Goal: a band gap of 2.503 eV for Ag2O (Pn-3m), within 0.080 eV, by varying the share of O replaced by S. All runs use r2SCAN0+D4 in the unnamed plane-wave code. Before these calculations, each structure was relaxed with PBEsol. Only the settings 0, 25, 50, 75 and 100 % are available for runs.

The search starts at 0 % with a result of 2.131 eV.

The first run used an end of the available range and gave a value below the target. Only settings on one side remain, so 25 % is run next. It gives 2.489 eV. This meets the target 2.503 eV within the tolerance. The search ends here, after two runs.